LiHg (CsCl type): volume per atom as controlled by strain along [110] under uniaxial stress

The question addressed here is what strain along [110] under uniaxial stress gives LiHg (CsCl type) a volume per atom of 17.140 Å³, to within 0.010 Å³. Each step is a calculation with PBE, carried out in SIESTA 5.4.2. The available settings are limited to -1.5, -0.75, 0, +0.75 and +1.5 %.

Starting at 0 %, the value obtained is 17.245 Å³. The current value is too high, and stretching a crystal usually gives it more volume. The search therefore continued with -1.5 %, which produced 17.141 Å³. As this is close enough to the target of 17.140 Å³, no further runs were needed.